How the density of Si (diamond) depends on biaxial strain in the (111) plane: status of the search

This part concerns Si (diamond). Using PBE calculations in SIESTA, I search for the biaxial strain in the (111) plane at which its density is 2.189 g/cm³, give or take 0.008 g/cm³. I can only run calculations at the following settings: -1.5, 0, +1.5 and +3 %.

At 0 % I get 2.243 g/cm³. The value so far was too high. Since stretching a crystal usually lowers its density, I moved to +3 %, on the side this points to, and obtained 2.138 g/cm³. The linear estimate from the last two runs is about +1.5 %. At +1.5 %, the nearest setting I can use, the result is 2.190 g/cm³. Since this is within the tolerance, no further runs were needed.